# Adjusting biaxial strain in the (100) plane to reach a target minimum direct gap for ZnCdSeS (Pmm2)

The aim is to find the biaxial strain in the (100) plane at which the minimum direct gap of ZnCdSeS (Pmm2) reaches 0.67 eV, within 0.01 eV. This is determined with PBEsol calculations in GPAW 26.7.0. Runs are available at 0, +0.75, +1.5 and +2.25 % and at no intermediate or further settings.

At +1.5 %, the first calculation gives 0.75 eV. The result is too high. A second run at 0 % is needed to see the direction of the change and gives 0.91 eV. A linear estimate from the last two results gives about +2.25 %. The closest setting that can be used is +2.25 %, and it gives 0.67 eV. This meets the target within the tolerance. The search stops here, with three runs made in total.

For reference, the runs described above are collected in the table below in the order in which they were made.

| strain (%) | minimum direct gap (eV) |
|---|---|
| 1.5 | 0.75 |
| 0 | 0.91 |
| 2.25 | 0.67 |